At what biaxial strain in the (001) plane does Ca4Sb2O (I4/mmm) reach a maximum zone-centre phonon frequency without LO shift of 367 cm⁻¹, within 3 cm⁻¹? I worked it out with PBEsol calculations in VASP. Keep in mind that I can only compute at -0.8, 0, +0.8 and +1.6 %.

My first run was at 0 %, which gives 346 cm⁻¹. This is below the target, but one run isn't enough to know where to go, so the second run was at -0.8 %, giving 365 cm⁻¹. That meets the target within the tolerance, after two runs.